### Matching a required maximum atomic spin moment within a set of films that contain palladium

The objective was a maximum atomic spin moment of 4.211 μB, within 0.090 μB, from one of 12 films that contain palladium. Candidates were calculated one after another in SIESTA with PBE. The geometries used were taken from prior relaxations with PBEsol.

Earlier calculations had given the following values of density of states near the Fermi level for the candidates.

| candidate | crystal structure | film | DOS within 0.2 eV of the Fermi level (states/eV per atom) |
|---|---|---|---|
| Ni3PdPt(100) | – | 7 Å, Pt at the surface | 1.69 |
| FeNi2Pd2Pt(100) | C2 | 4.3 Å | 1.12 |
| Co2NiPd(110) | Pmmm | 8.3 Å | 1.19 |
| Co2Pd4Si3(010) | Amm2 | 5.2 Å | 0.71 |
| Co2Pd(0001) | – | 12 Å, Pd at the surface | 0.87 |
| CoNiPdPt(110) | P4mm | 7.5 Å | 1.32 |
| Fe3Pd(110) | Fm-3m | 6.2 Å | 0.98 |
| Ni3Pd2(100) | – | 7 Å, Pd at the surface | 1.64 |
| NiPd(11-20) | R-3m | 6.6 Å | 1.57 |
| FePdRu6(0001) | – | 8 Å, Pd at the surface | 1.08 |
| Mn3AuPd2(010) | Cmmm | 12.0 Å | 0.60 |
| CoPd(10-10) | R-3m | 3.8 Å | 1.37 |

Among films that contain palladium, earlier data showed density of states near the Fermi level and maximum atomic spin moment mostly moving in opposite directions: a higher density of states near the Fermi level usually meant a smaller maximum atomic spin moment. Candidates were picked accordingly.

1. Run one was done for FeNi2Pd2Pt(100) and gave 3.161 μB.
2. To bring the value up, a lower density of states near the Fermi level was needed. Co2Pd4Si3(010), at 0.71 states/eV per atom, was calculated and returned 0.923 μB.
3. For Co2Pd4Si3(010), the value went the wrong way despite the density of states near the Fermi level. Other factors evidently played a part, and the search went on. With the result too low, the search moved to a lower density of states near the Fermi level: Mn3AuPd2(010) (0.60 states/eV per atom), which gave 4.274 μB.

This crystal fulfilled the target, 4.211 μB, and the search ended after three runs.